**Matching a chosen lattice parameter a within crystals of space group Pmmm that contain selenium**

We are looking for a crystal with a lattice parameter a of 4.0952 Å, give or take 0.0200 Å, among 10 crystals of space group Pmmm that contain selenium. Each candidate is calculated in turn with r2SCAN, using VASP.

The mean atomic mass is available for all the candidates, as follows.

| candidate | mean atomic mass (u) |
|---|---|
| Pb4TeSe2S | 143.3 |
| Ba2AuSbSe4 | 113.7 |
| AlInSe2 | 74.9 |
| SiGeSn2Se8 | 80.8 |
| Pb4TeSeS2 | 137.4 |
| Ge3SnSe4 | 81.6 |
| Mg3CdTe2Se2 | 74.8 |
| CdHg2SnSe4 | 118.5 |
| Pb8Se5S3 | 134.3 |
| Hg4TeSeS2 | 134.1 |

Earlier results for crystals of space group Pmmm that contain selenium show that those with a higher mean atomic mass mostly have a larger lattice parameter a, which guides the choice here.

Starting with AlInSe2: 3.6550 Å. Below target, hence a candidate with a higher mean atomic mass: CdHg2SnSe4, with 118.5 u, giving 4.1014 Å. That matches the target of 4.0952 Å. Search closed after two runs.